The aim is to find the biaxial strain in the (10-10) plane at which the volume per atom of AgBiSe2 (R-3m) comes to 25.62 Å³, within 0.03 Å³. Calculations with PBE in GPAW are used for this. Runs may be made at -0.8, 0, +0.8 and +1.6 %. No other settings are possible.

The search begins at 0 %, with a result of 25.21 Å³. As stretching a crystal usually gives it more volume, and the present result is too low, the setting +0.8 % lies on the appropriate side. Its run gives 25.41 Å³.

Drawing a straight line through the last two results places the target at about +1.64 %. The run is made at +1.6 %, the nearest setting, and gives 25.62 Å³. This value meets the tolerance, and no further runs are needed.